This section looks for a band gap of 0.58 eV, within 0.06 eV, among 12 crystals that contain arsenic. We compute the band gap of each candidate separately, with revPBE in FLEUR MaX-R8.1. These calculations start from structures relaxed beforehand with PBEsol.

The table below gives the known mean atomic mass of each candidate.

| candidate | structure | mean atomic mass (u) |
|---|---|---|
| GaInAsP | Pmm2 | 72.6 |
| Li2Fe2AsP | P4mm | 38.6 |
| In6AsP5 | P3m1 | 76.6 |
| CaZn2As2 | P-3m1 | 64.1 |
| Ca6As3BrCl2 | P31m | 51.3 |
| Al2BiAs | R3m | 84.5 |
| HfAlTlAs2 | P-4m2 | 111.9 |
| GaAs | zinc blende | 72.3 |
| Ga2In2SbAsP2 | P3m1 | 78.5 |
| Al2Ga2AsP3 | Amm2 | 45.2 |
| Al2InAsP2 | P3m1 | 50.9 |
| Al2AsP | R3m | 40.0 |

In earlier results for crystals that contain arsenic, the mean atomic mass and the band gap mostly move in opposite directions. A higher mean atomic mass thus points to a smaller band gap. This guides the choice.

The first candidate is GaInAsP. Its band gap comes out at 0.43 eV.

Since the result is too low, GaAs comes next. Its mean atomic mass of 72.3 u is lower. The calculation gives 0.58 eV.

This is the crystal that was sought.